**Fermi velocity of TiCo2Sn (Heusler) as a function of pressure**

The task is to find the pressure at which the Fermi velocity of TiCo2Sn (Heusler) reaches 3.45 ×10⁵ m/s, within 0.01 ×10⁵ m/s. PBE calculations in FLEUR provide the answer. The setup permits calculations at 0, 1.5, 3 and 4.5 GPa and at no other settings.

The search begins at 0 GPa, which gives 3.50 ×10⁵ m/s. The search opens at the extreme end of the range, and the result there is too high. That leaves settings on one side only. We run 3 GPa next and obtain 3.40 ×10⁵ m/s. The straight line through the two latest runs hits the target at about 1.5 GPa. We take 1.5 GPa, the nearest setting, and obtain 3.45 ×10⁵ m/s. That meets the target of 3.45 ×10⁵ m/s within the tolerance, and the search stops.

The following table collects all runs from this study in the order they were carried out.

| pressure (GPa) | mean Fermi velocity (×10⁵ m/s) |
|---|---|
| 0 | 3.50 |
| 3 | 3.40 |
| 1.5 | 3.45 |